# Target effective electron mass: a search over crystals that contain indium

Target: an effective electron mass of 0.420 mₑ, within 0.020 mₑ, among 15 crystals that contain indium. Candidates are computed one by one using GLLB-SC in GPAW 26.7.0. Structures were relaxed beforehand with PBEsol.

Each candidate's minimum direct gap, from earlier calculations:

| candidate | structure | minimum direct gap (eV) |
|---|---|---|
| AlGa2InAs4 | P-4m2 | 1.0 |
| ScInN2 | P3m1 | 2.7 |
| Sc3InN4 | Cmmm | 2.4 |
| LiInPI | R3m | 1.9 |
| GaInBi2S6 | P-6m2 | 1.6 |
| AlInAs2 | P3m1 | 1.2 |
| InI | Cmcm | 1.7 |
| In2AsP | P3m1 | 0.7 |
| YSc2In2N5 | Immm | 2.9 |
| Al4GaInSb6 | P3m1 | 0.7 |
| Al3InP4 | P-43m | 3.0 |
| Sc2GaInSe6 | R3 | 1.3 |
| NbInC2 | P6_3mc | 1.8 |
| Al2InAs3 | Imm2 | 2.1 |
| InTlTe2 | I4/mcm | 1.0 |

Following earlier results for crystals that contain indium, in which a larger minimum direct gap mostly came with a larger effective electron mass, the choice is made accordingly. For InTlTe2, the first candidate, the result is 0.172 mₑ. Too low. Next is LiInPI, with the larger minimum direct gap of 1.9 eV, giving 0.417 mₑ. The result is within tolerance, so this is the crystal sought, and the search ends after two runs.